We want to find the pressure at which Ta2Al (P4_2/mnm) has a mean nearest-neighbour distance of 2.627 Å, give or take 0.002 Å. To find it, we run PET-OMAD-S in UPET. The set of possible runs is limited to 0, 2.5, 5, 7.5 and 10 GPa.

Our first setting is 0 GPa, and it gives 2.640 Å. The current value is too high. It is known that pressure usually brings the atoms closer together. Following that, the next setting is 5 GPa, with a result of 2.614 Å. A straight line through the last two results hits the target at roughly 2.5 GPa. The nearest setting to that is 2.5 GPa, which gives 2.627 Å. This is close enough to the target of 2.627 Å, and we can stop.